This search uses PET-MAD-S 1.6 in UPET to find the thickness of a film with (100) faces at which Nb2C (Pnma) reaches a mean nearest-neighbour distance of 2.1217 Å within 0.0020 Å. Keep in mind that the search is limited to the settings 5.4, 10.9, 16.3 and 21.7 Å, because runs can only be carried out at these.

A first run at 16.3 Å returns 2.1581 Å.

That is higher than we want. One run alone does not show which way the setting should change, so a second run follows at 21.7 Å, giving 2.1632 Å.

Since the result moved further from the target, we switch to the other side and run at 10.9 Å, which yields 2.1473 Å.

That was a step the right way, yet too small. The next run is further on, at 5.4 Å, and it yields 2.1215 Å.

That is close enough to the target of 2.1217 Å, and no further runs were needed. In total the search took four runs.